At which biaxial strain in the (010) plane does the mean nearest-neighbour distance of Y2Sc3Al3N8 (Cm) reach 2.033 Å, within 0.002 Å? This is determined here through r2SCAN calculations in VASP 6.6.1. The runs were restricted to -2.4, -1.6, -0.8 and 0 %, and no other settings can be evaluated.

At 0 %, the initial calculation yields 2.066 Å. At this stage the result is too high. It is known that stretching a crystal usually moves its atoms apart. The search therefore moves to -1.6 %, where the value is 2.046 Å. A straight line through the last two runs reaches the target at about -2.64 %. The nearest available setting, -2.4 %, gives 2.033 Å. The value is sufficiently close to the target of 2.033 Å, and the search is complete after three runs.